**Matching a chosen minimum direct gap within a set of crystals of three elements**

The question here is which of 15 crystals of three elements has a minimum direct gap of 2.343 eV, within 0.100 eV. We calculate the minimum direct gap one candidate at a time, with PBE+U in VASP. The geometries going into these calculations come from a prior relaxation with PBEsol.

The following table gives the mean atomic mass of each candidate, known before the search starts.

```
candidate,mean atomic mass (u)
ZrSi3O8 (Cmmm),25.3
ScIn3O6 (R3),48.5
Ti3PbO8 (Cmmm),39.9
W2MoO9 (Cmmm),50.6
BaSnO3 (cubic perovskite),60.8
TiZnO3 (R-3),32.2
HfSnS4 (P2_1/m),70.9
Sn3PbO8 (Cmmm),57.6
ZrTiO4 (P2_1/m),33.8
GaIn3O6 (R3),51.0
InCuSe2 (I-42d),84.1
W3MoO12 (P4),52.5
LaCuS2 (P2_1/c),66.6
HfGe3O8 (Cm),43.7
ZrTi3O8 (Cmmm),30.2
```

In earlier results for crystals of three elements, the minimum direct gap was mostly smaller where the mean atomic mass was higher. We use that to pick the next candidate. Our first calculation is for GaIn3O6, with a result of 1.566 eV. Since we fell short, the next choice is HfGe3O8, with a lower mean atomic mass of 43.7 u. Its result is 2.290 eV. The result lies within the tolerance, which makes this crystal the answer.